MgAl5 (C2/m): setting the mean nearest-neighbour distance through the choice of thickness of a film with (010) faces

Which thickness of a film with (010) faces brings the mean nearest-neighbour distance of MgAl5 (C2/m) to 2.748 Å, within 0.003 Å? Calculations with r2SCAN in the unnamed code can answer this. Please keep in mind that only 4.4, 5.8, 7.3 and 8.8 Å can be computed. Intermediate settings are not accessible.

At 5.8 Å, the calculation gives 2.798 Å. That is too high, and a single run does not show which way to go, so the next run was at 4.4 Å. It gave 2.800 Å. Since the previous step went the wrong way, 7.3 Å was tried next and gave 2.779 Å. The direction was correct but the step too short, so I went on to 8.8 Å, which gave 2.749 Å. The result is within the tolerance, which ends the search after four runs.